Take ZrGeO4 (I4_1/a). Which pressure gives it an elastic constant C11 of 435.5 GPa, to within 4.0 GPa? We'll find out by running PBEsol in VASP. The choices are 0, 5, 10 and 15 GPa. Those are the only settings we can run.

First run: 0 GPa. Result: 407.1 GPa. The first run used the extreme setting. Its value came out too low. That leaves one direction. We try 10 GPa and get 459.1 GPa. Put a straight line through those two points. The target sits at roughly 5.5 GPa. We run 5 GPa, the nearest setting, and get 433.4 GPa. That is inside the tolerance. We end the search after three runs.